**Finding a wanted elastic constant C12 among crystals that contain oxygen**

Calculations with MACE-MPA-0+D3(BJ) in MACE are run on 10 crystals that contain oxygen, one after the other, until one has an elastic constant C12 of 85 GPa within 3 GPa. The table below lists the formation energy of each candidate from earlier calculations.

| candidate | formation energy (eV/atom) |
|---|---|
| MgZn5O6 (P31m) | -1.7887 |
| ScAlO3 (P6_3/mmc) | -3.4992 |
| Na2TaNbO6 (P4/mmm) | -2.7128 |
| Zn3H4O5 (P-3m1) | -1.3280 |
| MgAl4CdO8 (F-43m) | -2.9088 |
| CaTiO3 (cubic perovskite) | -3.3174 |
| LaAlO3 (R-3c) | -3.5835 |
| LuSc2AlO6 (P-6m2) | -3.5128 |
| TiPbBi2O6 (R3) | -1.8964 |
| AgIO4 (I-42m) | -0.3452 |

Earlier data on crystals that contain oxygen show a trend. A higher formation energy mostly comes with a lower elastic constant C12. We start with TiPbBi2O6, which gives 130 GPa. To bring the value down, a crystal with a higher formation energy is chosen. This is AgIO4 (-0.3452 eV/atom), which gives 36 GPa. Linear estimate: a formation energy of about -1.1538 eV/atom. Nearest candidate left: Zn3H4O5, with -1.3280 eV/atom. Result: 83 GPa. This meets the target of 85 GPa. The search ends here.